Target: a volume per atom of 12.5 Å³, within 0.3 Å³, among 10 crystals that contain osmium. Candidates are computed in turn with PET-OMat-S in UPET.

The table gives the known mean atomic mass for every candidate.

```
candidate          mean atomic mass (u)
Mg4OsN4 (P-43m)                    38.2
LaCeOs4 (F-43m)                   173.3
Y4MgScOs2 (R-3m)                  100.7
HfOs (CsCl type)                  184.4
FeOs2Sn (Heusler)                 138.8
Al4FeOs (Pmc2_1)                   59.0
LuYMgOs (F-43m)                   119.6
OsP2 (Pnnm)                        84.1
Sc4AlInOs2 (Pmmm)                  87.8
TiOsP (P-62m)                      89.7
```

Since a higher mean atomic mass has mostly meant a larger volume per atom for crystals that contain osmium in earlier results, the next candidate is picked by its mean atomic mass. HfOs comes first. Its volume per atom is 17.3 Å³. This is too high. The next candidate should have a lower mean atomic mass. LuYMgOs, at 119.6 u, gives 21.5 Å³. Against the rule of thumb, LuYMgOs lands further from the target. The mean atomic mass alone does not decide the result, and the search continues. To come down, the next choice is Mg4OsN4, whose mean atomic mass of 38.2 u is lower. It gives 12.7 Å³. The result meets the target of 12.5 Å³, which ends the search with this crystal.